The question is which of 11 crystals with the zinc-blende structure has an elastic constant C44 of 62 GPa, within 5 GPa. The elastic constant C44 is calculated for one candidate at a time with PET-OMAD-S in UPET 0.3.1.

Each candidate's mean nearest-neighbour distance, known from earlier calculations, appears in the following table.

```
candidate  mean nearest-neighbour distance (Å)
AlN                                      1.896
BP                                       1.957
ZnTe                                     2.630
ZnO                                      1.971
SnC                                      2.180
CuI                                      2.579
AgI                                      2.799
SiSn                                     2.595
SiGe                                     2.397
CuS                                      2.220
AlP                                      2.369
```

Guiding the choice is a trend seen in earlier results for crystals with the zinc-blende structure, where a larger mean nearest-neighbour distance mostly goes with a lower elastic constant C44.

1. First in line is AgI, whose elastic constant C44 is 7 GPa.
2. Since the result is below the target, the next candidate has a smaller mean nearest-neighbour distance. The choice is SiGe (2.397 Å), which gives 58 GPa.

Thus the crystal being looked for is found after two runs.